At which strain along [010] under uniaxial stress does the volume per atom of MgSO4 (Cmcm) come to 10.925 Å³, within 0.010 Å³? Calculations with PBEsol in VASP 6.6.1 answer this. Runs are available only at the following settings: -2.25, -1.5, -0.75 and 0 %.

A first run at -1.5 % yields 10.944 Å³. At this point the value is too high. We know that stretching a crystal usually gives it more volume. Following that, the next choice is -2.25 %, and the result is 10.894 Å³. The search ends without a match. Settings -2.25 % and -1.5 % are neighbours, and the target of 10.925 Å³ falls between their results, yet both miss the tolerance. The nearer one is -1.5 %, which gives 10.944 Å³. Drawing a straight line between the two results puts 10.925 Å³ at roughly -1.78 %.